Calculations with CP2K 2026.2, using PBE, are employed to determine the biaxial strain in the (001) plane at which the minimum direct gap of GeO2 (rutile) equals 1.39 eV to within 0.02 eV. The calculations start from structures that had been relaxed with PBEsol. Calculations are, however, available only at -2, -1, 0, +1 and +2 %, so the answer must be drawn from these settings alone.

Starting at +1 %, one obtains 1.29 eV.

To learn how the value responds, a second calculation is carried out at 0 %, the first having come out too low. It yields 1.38 eV. This agrees with the target of 1.39 eV to within the tolerance, and the search ends after two runs.